Crystals of 5 elements: search for a crystal with the required mean nearest-neighbour distance

Calculations with PET-OMat-S in UPET 0.3.1 were run one candidate at a time to find which of 10 crystals of 5 elements gives a mean nearest-neighbour distance of 2.5891 Å within 0.0200 Å.

The table below gives the known mean atomic mass for every candidate.

```
candidate      structure  mean atomic mass (u)
Ta2WMo3C3N3         P31m                    76
Hf4W2SiGeO16       P-4m2                    60
ScAlGaInN4          Imma                    39
Al3In3SbAs2P3       P31m                    66
Co2Pd2BiSbAs2       Pmm2                   101
Ta2FeRuPb4O12     I4/mmm                    77
Al5GaSb3As2P          Pm                    63
Nb2PtIrW2Mo2          P1                   142
Al2Ga2SbAs2P        Fmm2                    62
ScNi6TeC2S            Pm                    53
```

Among crystals of 5 elements, earlier data showed mean atomic mass and mean nearest-neighbour distance mostly rising together: a higher mean atomic mass usually meant a larger mean nearest-neighbour distance. Candidates were picked accordingly. The first candidate was Al2Ga2SbAs2P, with a mean nearest-neighbour distance of 2.4537 Å. Since the value fell short of the target, Ta2FeRuPb4O12 was chosen for its higher mean atomic mass of 77 u. The result was 2.1393 Å. Ta2FeRuPb4O12 did not follow the rule of thumb: its result moved away from the target. The mean atomic mass alone was therefore not decisive, and further candidates were calculated. With the result too low, the search moved to a higher mean atomic mass: Nb2PtIrW2Mo2 (142 u), which gave 2.5945 Å. The requirement was met, and no further crystals were examined.